Calculations with PBEsol in the unnamed plane-wave code were used to establish at which strain along [001] under uniaxial stress the mean nearest-neighbour distance of ZrHfTi2O8 (Pmm2) comes to 1.9859 Å, with a tolerance of 0.0006 Å. The runs are restricted to the settings 0, +1.2, +2.4 and +3.6 %.

Starting at 0 % gave 1.9782 Å. It is known that stretching a crystal usually moves its atoms apart. Because the current value is too low, +2.4 % was chosen next, and it yielded 1.9856 Å. The required value of 1.9859 Å is reproduced within the tolerance. No further settings were tried.